Out of 13 films with (010) faces, one with a band gap of 1.111 eV is sought, within 0.100 eV. Each candidate is calculated in turn with PBEsol in Quantum ESPRESSO.

Previous calculations provide the mean nearest-neighbour distance for all candidates:

```
candidate       crystal structure    film  mean nearest-neighbour distance (Å)
Ta3CN2(010)                  Amm2   4.6 Å                                 2.01
Ta2NbCN2(010)                Amm2  13.7 Å                                 2.06
La2AuPt(010)                 Amm2   7.9 Å                                 2.90
AlGaInP3(010)                  Cm   7.9 Å                                 2.37
GaAl3N4(010)                   Cm   7.8 Å                                 1.85
TiO2(010)                    Pbcn   8.2 Å                                 1.84
YNbO4(010)                   P2/c  10.8 Å                                 1.93
Li2TiO3(010)                 Immm   7.9 Å                                 1.93
Al3Sb2As(010)                Imm2  12.7 Å                                 2.53
YIn2Cu3O6(010)               C2/m   5.1 Å                                 1.88
Pt2SiGe(010)               Pmc2_1  18.1 Å                                 2.41
AgPS3(010)                   C2/m   6.7 Å                                 2.10
ZnCdO2(010)                    Cm   5.1 Å                                 1.96
```

For films with (010) faces, earlier results show that the band gap is mostly smaller where the mean nearest-neighbour distance is larger. This helps in choosing which candidate to try. Ta3CN2(010) is calculated first. The result is 0.000 eV. The value lies below the target, so the next candidate needs a smaller mean nearest-neighbour distance. TiO2(010), with 1.84 Å, gives 2.675 eV. The result is above the target. A crystal with a larger mean nearest-neighbour distance is next, ZnCdO2(010) at 1.96 Å, and it gives 1.084 eV. That settles it: this is the crystal that was looked for.